### A crystal with a wanted band gap among crystals of four elements

Suppose a band gap of 1.859 eV is required, within 0.080 eV. Which of 9 crystals of four elements provides it? We calculate candidates one at a time, using VASP with G0W0@PBEsol. These values were computed on structures relaxed beforehand with LDA. We start from the mean atomic mass, which is known for all candidates:

```
candidate  structure  mean atomic mass (u)
BaCdPF        P4/nmm                 74.93
ZrHf2TiS8      P-42m                 62.71
MgZnSeS         P3m1                 50.18
Al2GaInP4         Pm                 45.30
Li3PSe2S2       Fmm2                 34.23
AlGaIn2O6      P-6m2                 42.23
CsPbBrCl2     P4/mmm                 98.18
SiGeSe2S2         C2                 53.80
ScGa2PO7          Cm                 29.76
```

Earlier results for crystals of four elements show that those with a higher mean atomic mass mostly have a smaller band gap. This guides the choice of the next candidate.

To start, we take MgZnSeS, which gives 3.228 eV. To bring the value down, BaCdPF is calculated (mean atomic mass 74.93 u, higher): 1.863 eV. Here we have found the crystal in question, and no further run is needed.